Screening crystals that contain tungsten for a target elastic constant C44

Among 9 crystals that contain tungsten, one is wanted with an elastic constant C44 of 77.4 GPa, give or take 7.0 GPa. The elastic constant C44 comes from PET-OMAD-S calculations in UPET, run for one candidate at a time.

The volume per atom of each candidate comes from earlier calculations and is collected in the following table.

| candidate | structure | volume per atom (Å³) |
|---|---|---|
| Na2WSnO6 | R-3 | 11.771 |
| TiTa4WC6 | P3m1 | 10.661 |
| WSnS5 | I4mm | 29.420 |
| ZrW2 | cubic Laves | 18.160 |
| TiRuWC | P-6m2 | 12.427 |
| Nb2V2WC5 | R-3m | 9.965 |
| SrHf2W2S6 | P4/mmm | 19.238 |
| WSeO6 | P4/mmm | 12.915 |
| WPbSe4 | I4_1/a | 27.881 |

In earlier results for crystals that contain tungsten, the ones with a larger volume per atom mostly had a lower elastic constant C44. This serves as a guide for the search.

The first candidate is TiTa4WC6, and its elastic constant C44 comes out as 202.1 GPa. That is too high, so the next candidate has a larger volume per atom: SrHf2W2S6, with 19.238 Å³. It gives 43.5 GPa. A linear estimate from the last two results points to a volume per atom of about 17.405 Å³. ZrW2, at 18.160 Å³, is the nearest of those left, and its result is 80.2 GPa. That matches 77.4 GPa within the tolerance, so this crystal is the one sought, found after three runs.